### Matching a target band gap within crystals that contain silicon

I search 9 crystals that contain silicon for a band gap of 8.9 eV, within 0.1 eV, calculating each candidate in turn with GLLB-SC in GPAW. I took the structures from an earlier relaxation with PBE.

The table below lists the mean atomic mass of each candidate, which is already known.

| candidate | mean atomic mass (u) |
|---|---|
| ZrSiC2 (R3m) | 35.83 |
| Si5Ge (Imm2) | 35.51 |
| SiGe5 (Imm2) | 65.21 |
| SiSnC2 (R3m) | 42.70 |
| SiGe (R3m) | 50.36 |
| Si3Ge2SnN8 (Pm) | 32.88 |
| Si5Ge (I-4m2) | 35.51 |
| SiGeSnN4 (Pm) | 39.35 |
| ZrSi3O8 (P3) | 25.29 |

The choice follows what earlier results show for crystals that contain silicon, namely that the band gap tends to fall as the mean atomic mass rises.

For Si5Ge (I-4m2), the first candidate, the band gap comes out as 1.0 eV. The result is below the target. Next is ZrSi3O8, with a lower mean atomic mass of 25.29 u, which gives 8.9 eV. This crystal meets the target, and I end the search.